# Finding the biaxial strain in the (0001) plane that gives AlInAsP (R3m) a target density

To find the biaxial strain in the (0001) plane at which AlInAsP (R3m) has a density of 4.241 g/cm³ (within 0.007 g/cm³), I ran a series of GFN1-xTB calculations in tblite. It should be said that the calculations are restricted to 0, +1, +2 and +3 %.

At 0 %, the calculation gives 4.344 g/cm³.

Because stretching a crystal usually lowers its density, and the current value is too high, the appropriate next step is +2 %. The run there gives 4.245 g/cm³.

That is close enough to the target of 4.241 g/cm³, and the search concludes after two runs.